The goal is the biaxial strain in the (0001) plane at which ZnHgS2 (P3m1) has a band gap of 0.25 eV, to within 0.01 eV. Runs use PBEsol in VASP 6.6.1. Settings available for runs: -3.6, -2.4, -1.2 and 0 %. Intermediate values are not covered.

A first run at 0 % yields 0.39 eV.
-2.4 % is tried next and gives 0.31 eV. It was the only direction left, because the first run used an extreme setting and its value was too high.
A linear estimate from the last two points puts the target near -4.2 %. We run at -3.6 %, the closest setting, and get 0.25 eV.
That is close enough to the target of 0.25 eV, and no further runs are needed.